### Search over biaxial strain in the (001) plane for a target in-plane stress in Co3Ni2Rh (Amm2)

This search looks for the biaxial strain in the (001) plane that brings the in-plane stress of Co3Ni2Rh (Amm2) to -10.2 GPa within 0.9 GPa. All runs use MACE-MPA-0 in MACE. The available settings were limited to -2.4, -1.2, +1.2 and +2.4 %.

With the setting at +1.2 %, the first result is 4.2 GPa.

The value so far is too high. Since more stretching needs more tensile stress, the next setting is -2.4 %, which gives -10.2 GPa.

Here the target of -10.2 GPa is met within the tolerance, after two runs in total.